Dependence of the density of La2ZnNiO6 (R-3) on strain along [0001] under uniaxial stress

The strain along [0001] under uniaxial stress is varied until the calculated density of La2ZnNiO6 (R-3) comes within 0.01 g/cm³ of 7.38 g/cm³. All runs use LDA in CP2K. Calculations can be carried out only at the following settings: -1.5, 0, +1.5 and +3 %.

The initial run is made at 0 % and gives 7.46 g/cm³. At this stage the result was too high. It is known that stretching a crystal usually lowers its density. Accordingly, the search moved to +3 %, where the calculated value was 7.38 g/cm³. This satisfies the tolerance. In total the search comprised two runs.